The aim is to find, among 8 crystals that contain silver, one with an effective electron mass of 0.411 mₑ, within 0.030 mₑ. Candidates are calculated one at a time with PBEsol in GPAW. From earlier calculations, the band gap is known for every candidate:

| candidate | structure | band gap (eV) |
|---|---|---|
| Cs2InAgBr2Cl4 | I4/mmm | 0.426 |
| YAgS2 | P-42_1m | 1.216 |
| Ti2Ag5F13 | C2/m | 1.745 |
| AgSbF4 | Pmn2_1 | 2.255 |
| GaAg2BTe2Se2 | C2 | 0.763 |
| Ag6AsPO6 | R3 | 1.579 |
| Rb2NaTi2AgO6 | C2 | 2.350 |
| LaAgF4 | R-3m | 2.296 |

Earlier results for crystals that contain silver show that those with a larger band gap mostly have a larger effective electron mass, and this guides the choice.

Starting with Rb2NaTi2AgO6, the effective electron mass comes out as 0.902 mₑ. Since the result is too high, YAgS2 is chosen for its smaller band gap (1.216 eV). It gives 0.463 mₑ. GaAg2BTe2Se2 follows, as its band gap of 0.763 eV is smaller and the last result was too high. The result is 0.088 mₑ. The search ends without a match. Based on the results so far and the rule guiding the search, the wanted crystal should have a band gap between 0.763 eV and 1.216 eV, but none of the untried candidates falls in that range. The closest result was that of YAgS2, at 0.463 mₑ.